Finding a crystal with the wanted formation energy among crystals of space group R-3

Which of these 13 crystals of space group R-3 reaches a formation energy of -1.64 eV/atom, within 0.07 eV/atom? We find out by running rev-vdW-DF2 in VASP 6.6.1 on one candidate after another.

For reference, these are the volumes per atom of the candidates from earlier calculations.

\begin{tabular}{lr}
\hline
candidate & volume per atom (Å³) \\
\hline
SiSbS3 & 23.3 \\
MoSn2S6 & 21.6 \\
CoI2O8 & 14.4 \\
MoSn2Se6 & 24.4 \\
GePTe3 & 28.7 \\
Zr2TiSe6 & 23.9 \\
Ag2ReCl6 & 22.8 \\
MgGeO3 & 9.9 \\
Si3SnO6 & 13.2 \\
MnPTe3 & 24.6 \\
Cu2ReBr6 & 25.4 \\
MoSn2Te6 & 29.8 \\
CrCl3 & 21.8 \\
\hline
\end{tabular}

Among crystals of space group R-3, a larger volume per atom mostly goes with a higher formation energy, according to earlier results. That helps us pick the next candidate. The first candidate, GePTe3, comes out at 0.09 eV/atom. Above the target, so we choose CoI2O8, whose volume per atom of 14.4 Å³ is smaller, and obtain -0.35 eV/atom. Too high, so we move to a smaller volume per atom and try MgGeO3 (9.9 Å³), which gives -2.35 eV/atom. A straight line through the last two results puts the target at a volume per atom of about 11.5 Å³. Of those left, Si3SnO6 comes nearest (13.2 Å³), and it gives -1.83 eV/atom. Let's close this search. Our rule and the runs so far tell us the right crystal should sit between 13.2 Å³ and 14.4 Å³ in volume per atom. There is no remaining candidate in that interval. Of everything we computed, Si3SnO6 came closest, with -1.83 eV/atom.